The aim is to find the strain along [100] under uniaxial stress that brings the volume per atom of Ta2W3 (Fmmm) to 16.85 Å³, with a tolerance of 0.01 Å³. Runs were done with PET-OMat-S in UPET. Calculations can be carried out at -2, -1, 0, +1 and +2 % only.

A first calculation was made at +1 %, giving 16.97 Å³. The value so far is too high. Since stretching a crystal usually gives it more volume, the next run uses 0 %, which gives 16.91 Å³.

The linear estimate based on the last two points is about −1.0 %. Since −1 % is the nearest setting that can be used, it was run next and yields 16.85 Å³. The result is close enough to the target of 16.85 Å³, and three runs were needed in total.